Finding the biaxial strain in the (10-10) plane that gives Zn5Te3Se2 (R3m) a chosen density

The question here is which biaxial strain in the (10-10) plane brings the density of Zn5Te3Se2 (R3m) to 5.37 g/cm³, with a tolerance of 0.01 g/cm³. The runs were done with PBE in VASP 6.6.1. The set of possible settings is limited to -2, -1, 0, +1 and +2 %.

We start at 0 % and obtain 5.31 g/cm³. Our value is too low. It is known that stretching a crystal usually lowers its density. Following that, we try −2 % and obtain 5.45 g/cm³.

A linear estimate from the last two runs puts the target near −0.9 %. We run at −1 %, the closest setting available, and get 5.38 g/cm³. That is within the tolerance, which ends the search after three runs.